### A search among crystals of space group R-3m for a chosen elastic constant C11

In this section I look among 12 crystals of space group R-3m for one whose elastic constant C11 is 176 GPa, to within 10 GPa. Each candidate was calculated in turn with PET-OMat-S, using UPET.

Earlier calculations provide the mean nearest-neighbour distance of every candidate, and I collect them here.

| candidate | mean nearest-neighbour distance (Å) |
|---|---|
| Cr3In2 | 2.47 |
| Zr2Hf2VN5 | 2.23 |
| Sc3In2N5 | 2.29 |
| Li4InAgSn2 | 2.83 |
| FeRuSi4 | 2.33 |
| Co3Ni2Si10 | 2.31 |
| InFe2Co4Si | 2.39 |
| Sc2AlInN4 | 2.21 |
| CoCu | 2.49 |
| LaMg2Pd9 | 2.76 |
| K4SeS | 3.26 |
| TiMoN2 | 2.13 |

To choose among the candidates, I rely on a trend seen in earlier results for crystals of space group R-3m: where the mean nearest-neighbour distance is larger, the elastic constant C11 is mostly lower.

1. The first candidate is FeRuSi4, with an elastic constant C11 of 204 GPa.
2. The result is above the target. Moving to a larger mean nearest-neighbour distance, I took InFe2Co4Si, at 2.39 Å, which gives 302 GPa.
3. Against the tendency I had assumed, InFe2Co4Si moves the value away from the target. This shows that the mean nearest-neighbour distance does not determine everything. The search continues. As the value is too high, I went on to LaMg2Pd9, whose mean nearest-neighbour distance of 2.76 Å is larger. The calculation gives 175 GPa.

The search is over: this is the crystal that meets the target of 176 GPa.